Searching crystals of space group Cmmm for a chosen maximum atomic spin moment

We searched 13 crystals of space group Cmmm for one with a maximum atomic spin moment of 0.89 μB, within 0.10 μB, computing the maximum atomic spin moment of each candidate in turn with PBEsol in VASP. For each candidate the mean nearest-neighbour distance is already known from earlier calculations:

```
candidate    mean nearest-neighbour distance (Å)
EuAg4Au                                   2.8393
Fe2Ni2Pt3Rh                               2.6054
MnNi2Pd2Pt3                               2.6595
HfNb2VO8                                  2.0075
Ti3VO8                                    1.9246
Mn3Zn4Ni                                  2.5619
Mn3Zn2Ag                                  2.6458
CoCuO4                                    1.8310
Co2NiRh                                   2.5155
RhMoS2O2                                  2.1187
HfRu2Pb3O9                                2.1240
CoW5                                      2.6507
VCrO4                                     1.8959
```

In earlier results for crystals of space group Cmmm, the maximum atomic spin moment was mostly larger where the mean nearest-neighbour distance was larger. The search uses this as a guide. For HfRu2Pb3O9, the first candidate, the maximum atomic spin moment is 1.20 μB. Since the result is too high, we chose HfNb2VO8, whose mean nearest-neighbour distance is smaller at 2.0075 Å, and obtained 1.76 μB. With HfNb2VO8 the value moved the wrong way, so the mean nearest-neighbour distance is not the only factor at work, and we carried on with the remaining candidates. Since the result is too high, we chose CoCuO4, whose mean nearest-neighbour distance is smaller at 1.8310 Å, and obtained 0.91 μB. This is within the tolerance, so the crystal sought has been found after three runs.